Finding the pressure at which BaSrTi2O6 (Pmm2) reaches a given lattice parameter c

Our task is to locate the pressure that brings the lattice parameter c of BaSrTi2O6 (Pmm2) to 3.8797 Å, within 0.0050 Å, by means of PBEsol calculations in Quantum ESPRESSO. The search is restricted to the settings at which runs can be performed, namely 0, 3, 6 and 9 GPa.

The first run, at 0 GPa, gives 3.9766 Å. As the value found so far is too high and pressure usually shortens the lattice parameters, the search continues with 3 GPa. The result at this setting is 3.9324 Å. Drawing a straight line through the two most recent points, we expect the target at roughly 6.6 GPa. The closest setting we can use is 6 GPa. It gives 3.9004 Å. A linear estimate from the last two results places the target near 7.9 GPa. We therefore run at 9 GPa, the nearest setting available, and obtain 3.8785 Å. The result therefore meets the target within the tolerance. In total, four runs were needed.